**Finding the pressure at which SnSbCl (P3m1) reaches a target lattice parameter a**

The goal is to find the pressure that brings the lattice parameter a of SnSbCl (P3m1) to 4.2079 Å, with a tolerance of 0.0070 Å. Each run is an LDA calculation in CP2K. The settings you can choose from are 0, 2, 4 and 6 GPa, and nothing in between can be run.

At 0 GPa, the first calculation gives 4.2573 Å. At this point the result is too high, and pressure usually shortens the lattice parameters. The search therefore continues with 4 GPa, which yields 4.1638 Å.

Drawing a straight line through the last two results, we expect the target at about 2.1 GPa. We run at the closest available setting, 2 GPa, and get 4.2077 Å. We are within the tolerance now, so the search stops here after three runs.